We looked for the pressure at which the volume per atom of Sr3CrN3 (P6_3/m) comes to 19.0 Å³, allowing a tolerance of 0.1 Å³. Each run used PET-OMat-S in UPET. Calculations are available only at the following settings: 0, 2.5, 5 and 10 GPa.

A first calculation at 5 GPa yields 18.5 Å³.

The value so far is too low. Since pressure lowers the volume per atom, the next setting to try is 2.5 GPa, which gives 19.2 Å³.

Here the available settings are simply too coarse. The target of 19.0 Å³ falls between neighbouring settings 2.5 GPa and 5 GPa, and neither result is within the tolerance. Interpolating in a straight line gives about 3.2 GPa. The closest actual result is 19.2 Å³, for 2.5 GPa.